Among 16 crystals of space group P3m1 that contain tellurium, a crystal is sought whose formation energy equals -0.13 eV/atom to within 0.02 eV/atom. Candidates are calculated one after the other with rVV10 in the unnamed plane-wave code. The mean nearest-neighbour distance of each candidate is known from earlier calculations and is listed below.

```
candidate     mean nearest-neighbour distance (Å)
In8TeSe6S                                   2.709
NbSnTe4                                     2.928
HfMoTe2Se2                                  2.710
HgPbTe2                                     2.951
Hf3WTe4S4                                   2.726
Hf3Te2Se4                                   2.752
AsTeI                                       2.941
ScGa3GeTe7                                  2.857
VWTe2S2                                     2.530
Sn2TeSeS2                                   2.770
W2Sn2Te3SeS4                                2.680
Mo4Te5S3                                    2.612
TaSnTeSe3                                   2.797
WMoTe2Se2                                   2.658
GeBiSb3Te7                                  3.084
ScInGe2Te5                                  2.947
```

In earlier results for crystals of space group P3m1 that contain tellurium, the mean nearest-neighbour distance and the formation energy mostly rise together: a larger mean nearest-neighbour distance goes with a higher formation energy. This is used to select candidates. Starting with TaSnTeSe3, the calculation gives a formation energy of -0.33 eV/atom. The result lies below the target. Moving to a larger mean nearest-neighbour distance, the next candidate is NbSnTe4, at 2.928 Å, and it gives -0.15 eV/atom. The search is complete, since this crystal meets the target, -0.13 eV/atom.